### A crystal with a chosen band gap among crystals of space group C2

This entry searches 8 crystals of space group C2 for a band gap of 3.1 eV within 0.2 eV, calculating one candidate at a time by HSEsol in the unnamed plane-wave code. Before these calculations I relaxed the crystal structures with a different method, PBEsol.

For every candidate I already have the mean atomic mass, as the following table shows.

```
candidate    mean atomic mass (u)
AlGa2In3Sb6                   103
Sn2CO6                         38
LiAsP3HO10                     21
Si3Ge3N8                       30
Ge3Sn3N8                       49
Ge2CO6                         28
LaYSi2O7                       36
LuScSi2O7                      35
```

In earlier results for crystals of space group C2, crystals with a higher mean atomic mass mostly had a smaller band gap. I rely on this when picking the next candidate.

Ge3Sn3N8 comes first and gives 1.8 eV.

The value falls short of the target. Next comes LaYSi2O7, with a lower mean atomic mass of 36 u, and it gives 6.4 eV.

The linear estimate through the last two points is a mean atomic mass of 45 u. The nearest candidate still open is Sn2CO6, with 38 u. The result is 3.0 eV.

The search is complete after three runs, since this is the crystal sought.